**Searching crystals of four elements for a target density**

One at a time, 14 crystals of four elements are calculated with PET-OMAD-S in UPET 0.3.1 until one reaches a density of 3.099 g/cm³, within 0.300 g/cm³. Each candidate's mean atomic mass is known in advance and listed below.

```
candidate    structure  mean atomic mass (u)
Al2Ga4As3P3         C2                  54.2
ZnCd3Se2S2          Cm                  78.1
Zn3TeSeS          Imm2                  72.5
SiGeSe2S2           C2                  53.8
Sr2CuWS6         Fm-3m                  61.5
ScVNO              R3m                  31.5
Cs2AuSbCl6      P4/mmm                  79.7
Tl4TeSeC2          R3m                 131.0
CaLiAlF6         P-31c                  20.9
Nb3AlPtMo3          R3                  98.6
Na4Au2SeC         Amm2                  72.1
Al5InP3N3         P3m1                  32.1
Sc4Al3InN8        P2/m                  30.5
Hf6Al2CN          C2/m                 115.1
```

The choice draws on earlier results for crystals of four elements: there, a higher mean atomic mass usually comes with a higher density. The first candidate is Na4Au2SeC, with a density of 5.953 g/cm³. The value exceeds the target, which points to a lower mean atomic mass. Al5InP3N3, with 32.1 u, gives 3.402 g/cm³. A linear estimate gives a mean atomic mass of about 27.3 u for the target. Among those left, Sc4Al3InN8 with 30.5 u is closest, and its value is 4.882 g/cm³. Against the rule of thumb, Sc4Al3InN8 lands further from the target. The mean atomic mass alone does not decide the outcome, and the search continues. A lower mean atomic mass should lower the result, so CaLiAlF6 (20.9 u) follows and gives 2.985 g/cm³. This is the crystal the search was looking for.